### Determination of the biaxial strain in the (001) plane giving a set band gap for KLiNb2O6 (C2)

The biaxial strain in the (001) plane is sought at which the band gap of KLiNb2O6 (C2) comes to 3.95 eV, within 0.02 eV. The band gap is calculated with rSCAN in VASP. The geometries used here come from a relaxation with r2SCAN. Runs can be made only at 0, +0.8, +1.6 and +2.4 %.

The first run is at +1.6 % and gives 3.70 eV.

The value is too low. One run does not give the direction, so a second run follows at +0.8 %: 3.84 eV.

The last two runs, joined by a straight line, put the target near +0.17 %. Run at 0 %, the closest available: 3.95 eV.

This is close enough to the target, and the search ends here after three runs.